Goal: a distance to the site's neighbours of 2.609 Å for Al4GaAs5 (Cm), within 0.006 Å, set by share of Al replaced by Cd. All runs are r2SCAN calculations in VASP 6.6.1. Only the following settings are available for runs: 0, 8.33, 12.5 and 25 %.

A first calculation at 0 % yields 2.457 Å. The opening run at the end of the available range fell short of the target. With one side excluded, 8.33 % is tried next. It gives 2.607 Å. This is close enough to 2.609 Å. The search is complete.